## Which pressure gives Sr2TiSnO6 (Fm-3m) the wanted band gap

I looked for the pressure that brings the band gap of Sr2TiSnO6 (Fm-3m) to 3.212 eV, within 0.007 eV, using PBE in Quantum ESPRESSO and trying one setting after another. The settings open to us are 0, 1.5, 3, 4.5 and 6 GPa, and no other values can be run.

To begin with I tried 1.5 GPa, which gave 3.123 eV. The value was too low. A single run says nothing about the direction, so the second run went to 0 GPa, where the result was 3.085 eV.

On a straight line through the previous two points the target falls at about 5.0 GPa. Taking the nearest setting, 4.5 GPa, gave 3.196 eV. This was in the right direction but still short, so I continued to 6 GPa and got 3.231 eV. The search ended without a match. The target of 3.212 eV lies between the results for the neighbouring settings 4.5 GPa and 6 GPa, but neither comes within the tolerance. 4.5 GPa is the closer one, giving 3.196 eV. Interpolating linearly between the two, the target would be reached at about 5.2 GPa.